Target for SiGe2CN4O2 (P1): a minimum direct gap of 4.641 eV, within 0.020 eV. I vary the biaxial strain in the (001) plane and calculate each setting with r2SCAN in VASP. Before these calculations I had relaxed all crystal structures with PBEsol. I can only run the calculations at -3, -2, -1 and 0 %.

Starting point: 0 %, giving 4.471 eV. The first run already sat at an end of the available settings and gave a value that is too low. Only one direction is left to try. I took −1 %, which gives 4.585 eV. Closer, but not there yet. I go on to −2 %, which gives 4.675 eV. I end the search without a match. 4.641 eV lies between the results for −2 % and −1 %, which are neighbours, yet both miss by more than the tolerance. −2 % comes nearest with 4.675 eV. Interpolating linearly between them, I would expect 4.641 eV at about −1.6 %.